We determine the pressure at which CaMg2Bi2 (P-3m1) attains a minimum direct gap of 1.356 eV to within 0.020 eV, using HSE06@PBE in GPAW 26.7.0. The crystal structures were relaxed beforehand with PBEsol. Calculations are available only at 0, 1, 2 and 4 GPa.

The search begins at 1 GPa, with a result of 1.267 eV.

The value is too low. To learn which way to move, a second run at 2 GPa is made, giving 1.363 eV. This lies within the tolerance, and the search ends after two runs.